**Which biaxial strain in its plane brings HfNbS4 (single layer) to the wanted mean nearest-neighbour distance?**

This report tracks a search: we vary the biaxial strain in its plane for HfNbS4 (single layer) until its mean nearest-neighbour distance reaches 2.461 Å within 0.001 Å, calculating with LDA in GPAW. We restrict the search to -2, -1, 0, +1 and +2 %, since the setup allows runs at these settings only.

We start at +1 % and get 2.467 Å. The current value is too high, and stretching a crystal usually moves its atoms apart. The next run therefore uses 0 % and returns 2.461 Å. This is within the tolerance, so the search ends.